Here we search for the share of Sn replaced by Si that gives SnS2 (I-42d) a volume per atom of 23.252 Å³, to within 0.400 Å³. The calculations are done with PBE, using GPAW. The settings available to us are limited to 0, 25, 50, 75 and 100 %, so the search has to stay within these values.

The search starts at 75 %, where the result is 24.955 Å³. So far the value is too high. To learn which way to move, we need a second point, and we take it at 50 %. The result is 26.687 Å³.

A straight line through the last two runs reaches the target at about 100 %. The nearest setting available is 100 %, and it gives 23.232 Å³. This is within the tolerance, so we stop. In total the search needed three runs.